Target minimum direct gap for Na2GeO3 (Cmc2_1), varying the biaxial strain in the (001) plane

This search looks for the biaxial strain in the (001) plane that brings the minimum direct gap of Na2GeO3 (Cmc2_1) to 3.274 eV, within 0.009 eV, using PBEsol in Quantum ESPRESSO 7.5. Possible settings: -3, -1.5, 0, +1.5 and +3 % only.

The first run, at -1.5 %, gives 3.384 eV. The value is above the target. A single run says nothing about direction, so -3 % is tried as well and gives 3.391 eV.

Wrong direction. Going to the other side, to +1.5 %, gives 3.269 eV. This is within the tolerance, so the search ends.